## Search for the biaxial strain in the (0001) plane that gives NaLiTaNbO6 (R3) the wanted mean nearest-neighbour distance

Here the question is at what biaxial strain in the (0001) plane the mean nearest-neighbour distance of NaLiTaNbO6 (R3) comes to 1.979 Å within 0.001 Å, and it is answered by PBE calculations run in GPAW. Only the settings -0.75, 0, +0.75 and +1.5 % were accessible in the calculations.

At −0.75 %, the initial value is 1.970 Å. Given that stretching a crystal usually moves its atoms apart, and that the value so far is too low, the next setting is +0.75 %. It gives 1.976 Å.

Joining the last two runs by a straight line gives an estimate of about +1.50 %, and the closest setting that can be used, +1.5 %, gives 1.979 Å. Since this is within the tolerance, no further runs are needed, and the search is complete after three runs.